The share of Nb replaced by V at which TaNb3P4 (Cm) reaches the wanted lattice parameter c

You wanted to know what share of Nb replaced by V brings the lattice parameter c of TaNb3P4 (Cm) to 6.704 Å, give or take 0.010 Å. I ran SevenNet-l3i5 calculations in SevenNet 0.13.0 to find out. The set-up only allows runs at 0, 33.3, 66.7 and 100 %, so I can't check any intermediate values.

A first calculation at 66.7 % came out at 6.569 Å.

This falls short of the target. With only one point it is unclear in which direction to move, so the next run was at 0 %, which gave 6.701 Å.

That falls within the tolerance, so no further runs were needed.